Using RPBE in SIESTA, we search for the biaxial strain in the (0001) plane that gives GaInO3 (R32) a band gap of 0.800 eV, within a tolerance of 0.030 eV. Calculations can be done at -2.4, -1.2, 0, +1.2 and +2.4 % and at no other settings.

The first run, at 0 %, gives 1.129 eV. That is too high, and one run cannot tell us which way to go, so we try -2.4 % next. It gives 1.348 eV. Going by a straight line through the two latest runs, the target sits at about +3.6 %. We run at +2.4 % and obtain 0.811 eV. This lands close enough to 0.800 eV, and we stop.